Which of 13 crystals of space group R3 that contain oxygen has a band gap of 4.3 eV, within 0.2 eV? To find out, the band gap is calculated with PBEsol in Quantum ESPRESSO, one candidate at a time. These calculations start from structures that had already been relaxed with PBE.

For each candidate, the table below gives its mean atomic mass, which is known beforehand.

| candidate | mean atomic mass (u) |
|---|---|
| Al3GaO6 | 25 |
| Na2TaNbO6 | 42 |
| Li2TaPO6 | 32 |
| Ti2RuBiO6 | 50 |
| Fe2RuBiO6 | 52 |
| ScAlGa2O6 | 31 |
| YSc2AlO6 | 30 |
| Al3In3WO12 | 42 |
| AlGa2InO6 | 38 |
| La5ScO9 | 59 |
| Al3BiO6 | 39 |
| MnCoSn2O6 | 45 |
| LaYCr2O6 | 43 |

Within crystals of space group R3 that contain oxygen, earlier results link a higher mean atomic mass to a smaller band gap in most cases. That link steers the choice. For La5ScO9, the first candidate, the result is 3.7 eV. That is too low, so the next candidate should have a lower mean atomic mass: Fe2RuBiO6, at 52 u. It gives 0.0 eV. Here the rule of thumb fails: Fe2RuBiO6 takes the result away from the target. Clearly the mean atomic mass is not the whole story, and the search goes on. Since the result is too low, the search turns to Al3GaO6, whose mean atomic mass is lower at 25 u. Its result is 4.5 eV. That matches the target of 4.3 eV within the tolerance, so the search ends with this crystal.